LaAlO3 (R-3c): adjusting shear strain between [0001] and [11-20] to reach a given band gap

Using SIESTA at the vdW-DF2 level, we searched for the shear strain between [0001] and [11-20] giving LaAlO3 (R-3c) a band gap of 4.052 eV, within 0.020 eV. The crystal structures had been relaxed beforehand with r2SCAN. Calculations can only be run at the following settings: 0, +1.5, +3 and +4.5 %.

We started at +3 %, which gives 3.712 eV. The value lies below the target, so a second point at 0 % was calculated to fix the direction. It gives 4.039 eV. With 4.039 eV at 0 %, the target of 4.052 eV is met after two runs.